Target: a density of 6.018 g/cm³ for AuBiCl4 (Cmmm), within 0.040 g/cm³, set by pressure. Runs use SevenNet-0+D3(BJ) in SevenNet 0.13.0. The accessible settings are limited to 0, 1.5, 3 and 6 GPa.

At 0 GPa, the first result is 5.211 g/cm³. So far the value is too low, and pressure raises the density. This points to 3 GPa, which gives 5.650 g/cm³. A linear estimate from the last two runs puts the target near 5.5 GPa. The closest setting available is 6 GPa, which gives 6.006 g/cm³. This meets the target within the tolerance, and no further runs are needed.

The runs are given below in the sequence in which they were performed.

\begin{tabular}{lr}
\hline
pressure (GPa) & density (g/cm³) \\
\hline
0 & 5.211 \\
3 & 5.650 \\
6 & 6.006 \\
\hline
\end{tabular}